### YAl2InN4 (P3m1) and the biaxial strain in the (0001) plane needed for a target mean nearest-neighbour distance

This search asks which biaxial strain in the (0001) plane gives YAl2InN4 (P3m1) a mean nearest-neighbour distance of 1.993 Å, to within 0.001 Å. Each step is a PBEsol calculation in VASP 6.6.1. Only the settings -3, -1.5, 0, +1.5 and +3 % are available for calculation.

We start at 0 % and obtain 1.984 Å. So far the result is too low, and physics points the way: stretching a crystal usually moves its atoms apart. The search therefore tries +1.5 % and obtains 1.989 Å. Drawing a straight line through the two latest points puts the target near +2.7 %. At +3 %, the nearest setting we can use, the value is 1.993 Å. That is within the tolerance, so the search stops here.